Find, with PBEsol in VASP, the biaxial strain in the (0001) plane that gives NaS (P6_3/mmc) a mean nearest-neighbour distance of 2.508 Å within 0.001 Å. The available settings are -0.5, 0, +0.5 and +1 %, and no others.

First, at +1 %, the result is 2.522 Å.

So far the value is too high, and stretching a crystal usually moves its atoms apart. This points to 0 %, giving 2.512 Å.

The last two runs, joined by a straight line, point to about −0.40 %. At −0.5 %, the closest available, the result is 2.508 Å.

The result is close enough to 2.508 Å, so the search is complete after three runs.